## Finding the share of Zr replaced by Sn at which Ba2SrZr3O9 (P-3m1) reaches a target lattice parameter c

At which share of Zr replaced by Sn does the lattice parameter c of Ba2SrZr3O9 (P-3m1) reach 7.3326 Å, within 0.0070 Å? Calculations with MACE-MPA-0 in MACE answer this. Runs can only be done at 0, 33.3, 66.7 and 100 %. Nothing in between is available.

At 33.3 %, the first calculation yields 7.2925 Å.

Too low so far, and one run alone gives no direction. At 100 %, the second run yields 7.1989 Å.

Joining the last two results by a straight line gives about 5 % for the target. At 0 %, the nearest setting, the result is 7.3354 Å.

That is close enough to the target of 7.3326 Å, so the search stops here after three runs.